Which of 10 crystals that contain indium has a band gap of 2.64 eV, to within 0.09 eV? We calculate the band gap for one candidate at a time, using PBEsol in GPAW with local orbitals. A separate method, HSE06, was used to relax the crystal structures before these calculations were run. The table below lists the mean atomic mass of each candidate, which is already known.

| candidate | structure | mean atomic mass (u) |
|---|---|---|
| ZnIn2SnP4 | I-42m | 67.20 |
| ScInAu2S4 | P222_1 | 85.24 |
| InAgS2 | I-42d | 71.70 |
| ScInAg2S4 | P222_1 | 62.97 |
| ZnIn2SnP4 | Amm2 | 67.20 |
| ScInCu2S4 | P222_1 | 51.89 |
| ZnIn2SnP4 | Pmm2 | 67.20 |
| InPF6 | R-3 | 32.47 |
| ScInAg2S4 | I-4 | 62.97 |
| Li2ScInS4 | P222_1 | 37.74 |

Among crystals that contain indium, a higher mean atomic mass has mostly gone with a smaller band gap in earlier results, and this helps us decide what to try next.

The search starts with ZnIn2SnP4 (Amm2), for which we obtain 0.00 eV. Since the value is too low, we look for a lower mean atomic mass. Li2ScInS4 has 37.74 u, and its result is 2.62 eV. The result is near enough to 2.64 eV, and this crystal is the one we wanted.